### Adjusting share of C replaced by N to reach a target maximum gap near the Fermi level for SiC (zinc blende)

Search over share of C replaced by N for SiC (zinc blende): the maximum gap near the Fermi level should come to 1.199 eV within 0.030 eV. Calculations: PBE, GPAW 26.7.0. Runs are limited to 0, 3.7, 6.25 and 12.5 %.

Initial setting 12.5 % gives 0.811 eV.

The first run used a setting at one end of the available range, and its value came out too low. Only settings on one side remain, so the next run uses 6.25 %. It gives 1.180 eV. This is within the tolerance, so the search ends.